Tuning the volume per atom of Pb2SeS (Pmm2) through the biaxial strain in the (001) plane

The aim here is to find the biaxial strain in the (001) plane at which Pb2SeS (Pmm2) has a volume per atom of 25.5 Å³, to within 0.1 Å³, using PBEsol in GPAW. The calculations are limited to a fixed set of settings, namely -4.5, -3, -1.5 and 0 %.

The first run, at 0 %, gives 27.0 Å³. It is well established that stretching a crystal usually gives it more volume. With the current value too high, the sensible next choice is −1.5 %, and it yields 26.5 Å³.

A linear estimate through the two most recent results points to about −4.5 %. At −4.5 %, the nearest setting available, we get 25.5 Å³. The result falls within the tolerance, which completes the search in three runs.